### Locating the biaxial strain in the (0001) plane at which MgZnO2 (R3m) reaches a set minimum optical phonon frequency

For MgZnO2 (R3m), which biaxial strain in the (0001) plane brings the minimum optical phonon frequency to 120.26 cm⁻¹, within 0.50 cm⁻¹? Each trial is a PBE calculation in VASP. The available settings are -1.6, -0.8, 0, +0.8 and +1.6 %. There are no runs at any other setting.

First run, at 0 %: 119.08 cm⁻¹. That is too low, and one run does not tell us which way to go. So a second run at −0.8 %: it gives 116.26 cm⁻¹.

Wrong direction. We go to +0.8 %, on the other side, and get 120.27 cm⁻¹. That is within the tolerance, so the search stops here.